Question: at which biaxial strain in the (001) plane does the mean nearest-neighbour distance of LiBe2SiGe (P4/nmm) reach 2.339 Å, within 0.001 Å? Calculations with LDA in VASP are used to answer it. Runs are available only at -1.5, -1, -0.5 and 0 %.

At 0 %, the starting point, the result is 2.343 Å.

At this stage the value is too high. Given that stretching a crystal usually moves its atoms apart, −1 % is the setting to try. It returns 2.335 Å.

The next setting comes from a straight line through the last two runs, which hits the target at roughly −0.50 %. Nearest available is −0.5 %, with 2.339 Å.

That is within tolerance of the target, so the search stops here.

Run log, in chronological order:

```json
[
  {"strain (%)": 0, "mean nearest-neighbour distance (Å)": 2.343},
  {"strain (%)": -1, "mean nearest-neighbour distance (Å)": 2.335},
  {"strain (%)": -0.5, "mean nearest-neighbour distance (Å)": 2.339}
]
```